### Finding the strain along [0001] under uniaxial stress that gives Si4SnC5 (P3m1) the band gap we want

We now use PySCF 2.15.1 and WC to find out at what strain along [0001] under uniaxial stress the band gap of Si4SnC5 (P3m1) comes to 0.90 eV, allowing a tolerance of 0.02 eV. A separate method, PBEsol, was used to relax the crystal structures before these calculations were run. Runs are possible at -2, -1, 0, +1 and +2 %, and at no other settings in between or beyond these.

At 0 %, the first run comes out at 0.83 eV. The value is too low, but with only one run we do not yet know which direction to take. A second run at +1 % gives 0.75 eV. A straight line through the last two runs reaches the target at about -0.9 %. The nearest setting available is -1 %, which gives 0.91 eV. That falls within the tolerance, and the search is complete.